Target minimum direct gap of Zn3SO2 (Imm2): determination of the required pressure

At which pressure does the minimum direct gap of Zn3SO2 (Imm2) come to 0.48 eV, within 0.01 eV? This is answered by PBEsol calculations carried out in VASP. All structures had been relaxed with PBE before the values were calculated. Calculations can be carried out only at 0, 3, 6 and 12 GPa.

The first run, at 0 GPa, gives 0.36 eV. The opening run at the outermost setting gave too low a value. The search was accordingly continued on the only side left, with 3 GPa, for which 0.42 eV was obtained. The linear estimate based on the last two runs is 6.0 GPa. Taking the nearest available setting, 6 GPa, yields 0.48 eV. The target of 0.48 eV is thus met within the tolerance, and the search is concluded after three runs.